We want the share of Lu replaced by Ti that brings the mean nearest-neighbour distance of LuH2 (fluorite) to 1.9827 Å, to within 0.0050 Å. Calculations with PBEsol in VASP 6.6.1 are used to find it. Runs are limited to 0, 25, 50, 75 and 100 %, and no other setting can be chosen.

At 75 %, the first calculation gives 1.9334 Å. The result lies below the target. A second run at 50 % is needed to find the direction, and it gives 1.9660 Å. The result moved toward the target without reaching it, so the next run goes further, to 25 %, and gives 1.9927 Å. The workflow stops here and reports that no setting reaches the target. The target of 1.9827 Å lies between the results of the adjacent settings 25 % and 50 %, and neither is within the tolerance. Of the two, 25 % is closer, giving 1.9927 Å. A linear estimate between them suggests about 34 %.